The lattice parameter b of AlBP2 (C2/m) is to be brought to 3.256 Å, within 0.004 Å, by adjusting the pressure. Each setting is calculated with optB88-vdW using CP2K 2026.2. Calculations are available only at the following settings: 0, 2, 4 and 8 GPa.

At 8 GPa, the first run yields 3.211 Å. As the result to date is too low, and because pressure usually shortens the lattice parameters, the search moves to 2 GPa. This gives 3.264 Å. Since the target falls between the values at 2 GPa and 8 GPa, 4 GPa is tried next. It gives 3.246 Å. Between the adjacent settings 2 GPa and 4 GPa the result passes through the target of 3.256 Å, but neither value is within the tolerance, so no setting is found. Of the two, 2 GPa comes closest, at 3.264 Å. By linear interpolation the target corresponds to approximately 2.9 GPa.